# The biaxial strain in the (001) plane at which MgZn5O6 (Cm) reaches a target density

For MgZn5O6 (Cm), we search for the biaxial strain in the (001) plane that gives a density of 5.07 g/cm³ within 0.01 g/cm³. The calculations use PBE in VASP 6.6.1. The available settings are -2.25, -1.5, -0.75 and 0 %, and no others.

Our first run uses 0 % and returns 5.00 g/cm³. The current result is too low. It is known that stretching a crystal usually lowers its density. The search accordingly steps to −1.5 %, where the value becomes 5.07 g/cm³. This lies within the tolerance of the target, so the search ends.